Candidates from 11 films that contain nitrogen are calculated one by one with HSE06@PBE in GPAW 26.7.0 until one has an ionisation energy of 6.4 eV within 0.1 eV. All crystal structures were relaxed beforehand with PBEsol.

The table lists the band gap of each candidate from previous calculations.

```
candidate        crystal structure    film  band gap (eV)
GaAlN2(010)                     Cm   7.9 Å           3.51
Y2AlInN4(11-20)               P3m1   5.4 Å           1.91
AlN(10-10)                wurtzite  16.2 Å           4.00
AlGaPN(010)                     Cm   3.5 Å           3.63
AlBN2(010)                      Cm   5.4 Å           3.34
GaAl3N4(11-20)                P3m1   6.3 Å           3.78
NaLiAsPN4(100)                 I-4  12.4 Å           2.25
Y2AlGaN4(010)                   Cm   3.5 Å           2.69
GaNO4(100)                     I-4   4.5 Å           5.25
Al2GaN3(11-20)                P3m1   6.2 Å           3.42
BN(110)                zinc blende   8.9 Å           3.78
```

Among films that contain nitrogen, a larger band gap has mostly gone with a higher ionisation energy in earlier results. The choice is guided by this.

The search begins with NaLiAsPN4(100), with an ionisation energy of 5.3 eV. The value falls short of the target, so Y2AlGaN4(010), with a larger band gap of 2.69 eV, comes next and gives 4.5 eV. Y2AlGaN4(010) moved away from the target despite the rule of thumb, showing that the band gap does not decide alone. The search continues. Being too low, the result calls for a larger band gap. AlN(10-10), with 4.00 eV, gives 6.6 eV. The value exceeds the target, so GaAl3N4(11-20), with a smaller band gap of 3.78 eV, comes next and gives 6.7 eV. Against the rule of thumb, GaAl3N4(11-20) moved the result away from the target. The band gap is evidently not the only factor, and the search goes on. Being too high, the result calls for a smaller band gap. AlGaPN(010), with 3.63 eV, gives 6.4 eV. The search therefore ends here, with this crystal as the one sought.